**Controlling the band gap of Ge2Sn2Te3Se (Cm) through the thickness of a film with (010) faces**

The question addressed here was at which thickness of a film with (010) faces the band gap of Ge2Sn2Te3Se (Cm) would equal 0.640 eV to within 0.005 eV. It was answered with PBE calculations in GPAW. The grid of settings comprised 4.3, 6.5, 8.6 and 10.8 Å only.

Starting at 8.6 Å, we obtained 0.629 eV.

As the first result lay below the target and its dependence on the setting was not yet known, the next run was made at 6.5 Å. This gave 0.641 eV.

The result met the target of 0.640 eV within the tolerance, so no further runs were made.